# Tuning the minimum direct gap of Mo4Te7Se (Pm) by biaxial strain in the (001) plane

The target is a minimum direct gap of 0.74 eV for Mo4Te7Se (Pm), with a tolerance of 0.01 eV. The biaxial strain in the (001) plane is varied between runs, each calculated with rev-vdW-DF2 in VASP. At settings other than -2.4, -1.6, -0.8 and 0 %, no runs could be done.

The search begins at -0.8 %, where the result is 0.77 eV. The result exceeds the target, and one run alone does not show which way the setting should change. A second run at -2.4 % gives 0.70 eV. Drawing a straight line through the two most recent results gives an estimate of about -1.49 %. At the nearest available setting, -1.6 %, the value is 0.73 eV. This lies within the tolerance, and the search ends after three runs.